### Finding the pressure at which Al6CuRu2 (C2/m) reaches a target lattice parameter c

Which pressure gives Al6CuRu2 (C2/m) a lattice parameter c of 9.5450 Å, within 0.0200 Å? Runs with PET-OMAD-S in UPET 0.3.1 are carried out until this is settled. Runs are available at 0, 2.5, 5 and 10 GPa and at no other settings.

We begin at 0 GPa and obtain 9.6844 Å.

It is known that pressure usually shortens the lattice parameters. With the present value too high, the search therefore continues with 2.5 GPa, and the result is 9.5338 Å.

This result lies within the tolerance of the target, and the search ends here.